At which compressive stress along z does the minimum direct gap of KNbO3 (P4mm) reach 2.83 eV, within 0.01 eV? This question is answered by calculations with r2SCAN in the unnamed plane-wave code. Each run must use one of the following settings: -5, 0, 2 and 3 GPa.

A first calculation is made at −5 GPa. The result is 3.17 eV. An initial value above the target, obtained at the limit of the range, left settings on only one side to try. Next was 0 GPa: 2.90 eV. The last two runs suggest, by a linear estimate, a setting of about 1.3 GPa. The closest one available is 2 GPa, and it yields 2.86 eV. A linear estimate from the last two runs places the target near 3.5 GPa. We therefore run at 3 GPa, the closest setting available, and obtain 2.83 eV. The result falls within the tolerance, and the search stops after four runs.